**The biaxial strain in the (010) plane at which TiSi (Cmmm) reaches a given strain normal to the plane**

The task is to find the biaxial strain in the (010) plane at which TiSi (Cmmm) has a strain normal to the plane of -1.0 %, within 0.2 %. The runs use MACE-MPA-0 in MACE. Runs can be made only at -1, -0.5, +0.5 and +1 %. Settings in between cannot be run.

At +1 %, the first run gives -2.4 %.

Because a crystal that is stretched in a plane usually gets thinner across it and the current value is too low, the next setting to try is +0.5 %. This yields -1.1 %. The value -1.1 % at +0.5 % is within tolerance. The search ends after two runs.